### Setting the minimum direct gap of MgGa4CdO8 (F-43m) through control of biaxial strain in the (001) plane

Calculations with PBEsol in Quantum ESPRESSO serve to establish the biaxial strain in the (001) plane at which MgGa4CdO8 (F-43m) attains a minimum direct gap of 2.322 eV, within 0.003 eV. The available runs are restricted to the settings -2, -1, 0, +1 and +2 %.

The first run, at 0 %, gives 2.307 eV. The result lies below the target. To establish the direction, a second calculation is carried out at +2 %, which yields 2.113 eV. The last step led away from the target, so the search turns to the other side, at −1 %, which yields 2.314 eV. The last step brought the result closer without reaching the target. A further step to −2 % gives 2.321 eV. This meets the target within the tolerance, and the search is concluded.